Which biaxial strain in the (001) plane gives V2H (I4_1/amd) a mean nearest-neighbour distance of 1.790 Å, within 0.002 Å? Runs with PBEsol in Quantum ESPRESSO 7.5 are carried out until this is settled. The setup permits calculations at -3, -2, -1 and 0 %, and no other values can be chosen.

The first run, at −3 %, gives 1.819 Å.
An initial value above the target, obtained at the limit of the range, left settings on only one side to try. Next was −2 %: 1.804 Å.
A linear estimate from the last two runs places the target near −1.1 %. We therefore run at −1 %, the closest setting available, and obtain 1.791 Å.
Since this is within the tolerance, the search is complete.